Exercise: which of 9 crystals that contain oxygen has an electronic permittivity of 6.7, within 0.2? The electronic permittivity is calculated with PBEsol+U in the unnamed plane-wave code, one candidate at a time. Start from minimum direct gap, known for each candidate from earlier calculations.

```
candidate	structure	minimum direct gap (eV)
TiO2	rutile	2.3
LiScO2	R-3m	3.8
ScAuO2	R-3m	1.8
SiO2	rutile	5.4
GeO2	rutile	1.6
LiScO2	P6_3/mmc	3.8
CuScO2	P6_3/mmc	3.2
MgZnO2	R-3m	3.2
ScAuO2	P6_3/mmc	1.9
```

Use the trend found earlier for crystals that contain oxygen: a larger minimum direct gap mostly means a lower electronic permittivity. We start with CuScO2: 5.3. The result is below the target, so we move to a smaller minimum direct gap and take TiO2, at 2.3 eV. Result: 6.8. The search ends here: this crystal is the one sought, after two runs.